At which pressure does the density of KHf2AsO6 (Amm2) come to 6.96 g/cm³? We accept results within 0.03 g/cm³. The calculations use PBEsol in VASP. The runs are limited to 0, 3, 6 and 9 GPa.

We start at 0 GPa. The result is 6.89 g/cm³. The value so far is too low. We know that pressure raises the density. So the next run used 3 GPa. It gave 7.02 g/cm³. The settings 0 GPa and 3 GPa are neighbours. The target of 6.96 g/cm³ lies between their results. Neither result is within the tolerance. The closest one is 3 GPa, with 7.02 g/cm³. A straight line between the two results reaches the target at about 1.6 GPa.